Setting the strain normal to the plane of Al5GaAs6 (Pmm2) through the biaxial strain in the (001) plane

Target: a strain normal to the plane of 1.47 % for Al5GaAs6 (Pmm2), within 0.30 %. The setting varied is biaxial strain in the (001) plane, and each run is carried out with PBE in VASP 6.6.1. The permitted settings are fixed at -3, -1.5, +1.5 and +3 %, and no other values can be requested.

The first run, at +1.5 %, gives -1.42 %. At this point the result is too low. It is known that a crystal that is stretched in a plane usually gets thinner across it, so the search moves to -1.5 %, obtaining 1.38 %. That is within the tolerance of the target value, and no further runs are needed.